### Matching a wanted longitudinal speed of sound within crystals that contain zinc

We have 11 crystals that contain zinc and want one whose longitudinal speed of sound is 5.0 km/s, give or take 0.1 km/s. The longitudinal speed of sound is calculated with PET-OMAD-S in UPET, one candidate at a time. From previous calculations we know the mean nearest-neighbour distance for every candidate. Here they are:

| candidate | structure | mean nearest-neighbour distance (Å) |
|---|---|---|
| MgZnO2 | R3m | 1.97 |
| Mg3ZnSe4 | P-43m | 2.50 |
| Zn2GaAgS4 | Pmn2_1 | 2.31 |
| Zn2Pb6Se5S3 | Pm | 2.67 |
| ZnBeTeSe | R3m | 2.32 |
| Mg5ZnTe6 | P31m | 2.72 |
| ZnGaInTe4 | I-4 | 2.67 |
| ZnCd3Hg2Se5S | P3m1 | 2.57 |
| Zn7Te6Se | R-3m | 2.78 |
| MgZnAl4O8 | F-43m | 1.92 |
| LiZn2 | P6/mmm | 2.55 |

For crystals that contain zinc, past results suggest that a lower longitudinal speed of sound usually comes with a larger mean nearest-neighbour distance. We pick candidates with that in mind.

Our first calculation, for ZnCd3Hg2Se5S, gives 3.4 km/s. Too low. Going to a smaller mean nearest-neighbour distance, we tried Zn2GaAgS4 (2.31 Å) and got 4.9 km/s. This crystal meets the target of 5.0 km/s, which completes the search.